# The work function of films with (110) faces that contain nickel and a search for a target value

The task is to find, among 10 films with (110) faces that contain nickel, a crystal whose work function is 4.889 eV to within 0.040 eV. I run LDA calculations in CP2K for one candidate after another.

For each candidate, the mean nearest-neighbour distance is known from earlier calculations and is given here.

| candidate | crystal structure | film | mean nearest-neighbour distance (Å) |
|---|---|---|---|
| ScNi2Sb(110) | Heusler | 6.5 Å | 2.57 |
| ZrNiSn(110) | half-Heusler | 8.6 Å | 2.49 |
| Al2NiCu(110) | P4/mmm | 8.2 Å | 2.43 |
| VNi2(110) | Immm | 10.2 Å | 2.41 |
| Al2Ni3Si(110) | – | 12 Å, Si at the surface | 2.39 |
| CoNiMo2(110) | Pmmm | 4.3 Å | 2.44 |
| MgNi(110) | CsCl type | 10.6 Å | 2.53 |
| ZnNi2Cu(110) | Heusler | 4.0 Å | 2.38 |
| NiSi(110) | Pmmn | 4.4 Å | 2.30 |
| AlNi(110) | – | 12 Å, Al at the surface | 2.41 |

Earlier results on films with (110) faces that contain nickel link a larger mean nearest-neighbour distance to a smaller work function in most cases, and I rely on that when picking candidates.

My first calculation is for ZrNiSn(110), and it gives 4.231 eV. That is too low, so I turn to a crystal with a smaller mean nearest-neighbour distance: ZnNi2Cu(110), whose mean nearest-neighbour distance is 2.38 Å. It gives 5.060 eV. A straight line through the last two results puts the target at a mean nearest-neighbour distance of about 2.40 Å. Of the crystals left, Al2Ni3Si(110) comes nearest, with 2.39 Å, and it gives 5.088 eV. Contrary to the rule of thumb, Al2Ni3Si(110) takes the value further from the target. Evidently the mean nearest-neighbour distance does not decide everything, and I continue. Since the value is too high, I choose a crystal with a larger mean nearest-neighbour distance, namely Al2NiCu(110) at 2.43 Å. Its result is 4.862 eV. With this crystal I have found the one with 4.889 eV, after four runs in all.